### The biaxial strain in the (100) plane at which NbP (I4_1md) reaches a target volume per atom

This section describes how I searched for the biaxial strain in the (100) plane at which the volume per atom of NbP (I4_1md) equals 15.7 Å³ within 0.1 Å³, with calculations at the PET-OMat-S level in UPET. Only -2.4, -1.6, -0.8 and 0 % can be used as settings.

A first run at -0.8 % results in 16.0 Å³. At this point the result was too high. It is known that stretching a crystal usually gives it more volume, so the next run used -2.4 % and gave 15.7 Å³. This falls within the tolerance, which ends the search after two runs.